The search covers 10 indium-doped crystals that contain oxygen, with a target change in volume per atom of 1.42 % and a tolerance of 0.20 %. The change in volume per atom of one candidate at a time is calculated with PBEsol in Quantum ESPRESSO.

The table lists the distance to the site's neighbours of the candidates, as obtained in earlier calculations.

| candidate | crystal structure | defect | mean distance to neighbours (Å) |
|---|---|---|---|
| ScAl2GaO6 | R3 | In-doped, cell of 40 atoms | 2.15 |
| CrO2 | P4_2/mnm | In-doped, cell of 24 atoms | 2.09 |
| ZnCdSn2O6 | R3 | In-doped, cell of 40 atoms | 2.17 |
| Ni2SiO4 | spinel | In-doped, cell of 28 atoms | 2.03 |
| Y2AlGaO6 | R3 | In-doped, cell of 40 atoms | 2.23 |
| ZnSnO3 | R3c | In-doped, cell of 40 atoms | 2.09 |
| GeSnO4 | Cmmm | In-doped, cell of 24 atoms | 2.13 |
| BaLaCuBO5 | P4bm | In-doped, cell of 36 atoms | 2.07 |
| HfSnO4 | Cmmm | In-doped, −0.8% biaxial strain in the (010) plane, cell of 24 atoms | 2.13 |
| MgZnO2 | Pmn2_1 | In-doped, cell of 32 atoms | 2.10 |

Earlier results for indium-doped crystals that contain oxygen show that a larger distance to the site's neighbours mostly comes with a smaller change in volume per atom. This trend guides the choice of candidates.

First, In-doped CrO2 is calculated. Its change in volume per atom is 4.04 %.

The value lies above the target, so In-doped ZnCdSn2O6, whose distance to the site's neighbours is larger at 2.17 Å, is calculated next. It gives 0.07 %.

The linear estimate from the last two results is a distance to the site's neighbours of about 2.14 Å. In-doped ScAl2GaO6, with 2.15 Å, is the nearest remaining candidate. Its result is 1.39 %.

This lies inside the tolerance, which identifies this crystal as the one sought.